The task is to pick from 14 crystals of four elements the one whose formation energy comes within 0.0700 eV/atom of −0.6540 eV/atom. Calculations with PBE+D3(BJ) in VASP 6.6.1 are run for one candidate at a time.

From earlier calculations we have the volume per atom for each candidate. These values are shown below.

```
candidate,structure,volume per atom (Å³)
W2Mo2Te7Se,Pm,24.0
NbWMo2S8,P-6m2,17.6
WMoSe2S2,Cm,18.6
BiSb3Te5Se,R3m,31.0
TaWMo2S8,P3m1,17.7
NaLuH2F2,R3m,12.8
InBiSb2Te6,Cm,31.7
AlGaIn2Te4,P3m1,32.4
BiSb3S4Br4,Pm,26.3
Hf2VTe3Se3,P3m1,24.8
InGeSbSe4,R3m,24.1
ReMo3Se4S4,Pm,18.4
MoSnSe2S2,Cm,21.0
ZrMoTeO8,P3m1,16.8
```

To guide the choice, we use what earlier results for crystals of four elements show, namely that a larger volume per atom usually comes with a higher formation energy. The first candidate is BiSb3Te5Se, and its formation energy comes out as −0.1670 eV/atom. The value lies above the target, so the next candidate should have a smaller volume per atom. We take Hf2VTe3Se3, with 24.8 Å³, and obtain −0.8445 eV/atom. A straight line through the last two results puts the target at a volume per atom of about 26.5 Å³. Of the candidates left, BiSb3S4Br4 comes nearest with 26.3 Å³, and it gives −0.6496 eV/atom. The result meets the condition, so this is the crystal sought, found after three runs.